This search goes through 11 crystals that contain oxygen to find one with a band gap of 3.99 eV within 0.20 eV. The calculations use r2SCAN+D3(BJ) in VASP 6.6.1, one crystal at a time. Before these calculations, all structures were relaxed with PBEsol.

For all candidates, the mean atomic mass is known in advance. The values are as follows.

| candidate | mean atomic mass (u) |
|---|---|
| InSnIO3 (Pmmm) | 68.07 |
| SiGeO4 (Pmn2_1) | 27.45 |
| InAu3O2 (Pmma) | 122.95 |
| SiGeN2O (Cm) | 28.95 |
| Mg2GeSnO6 (R3) | 33.59 |
| InCuH2O2 (C2) | 35.40 |
| Ca2CuO3 (Immm) | 31.95 |
| GaIn3Cu4O8 (P2/m) | 49.77 |
| BaSn2PbO6 (P4/mmm) | 67.79 |
| SiGeSn2O8 (Cmm2) | 38.84 |
| CO2 (P6_422) | 14.67 |

Among crystals that contain oxygen, a higher mean atomic mass has mostly gone together with a smaller band gap in earlier results. The search uses this as a guide. We start with InSnIO3, which gives 0.00 eV. To bring the value up, we go to a lower mean atomic mass. The candidate CO2, at 14.67 u, gives 6.95 eV. A straight line through the last two results places the target at a mean atomic mass of about 37.41 u. The closest remaining candidate is SiGeSn2O8 (38.84 u), which gives 2.15 eV. From a linear estimate through the last two results, the target lies near a mean atomic mass of 29.57 u. The closest remaining candidate is SiGeN2O, at 28.95 u, which gives 4.10 eV. This is within the tolerance: SiGeN2O has a value of 4.10 eV.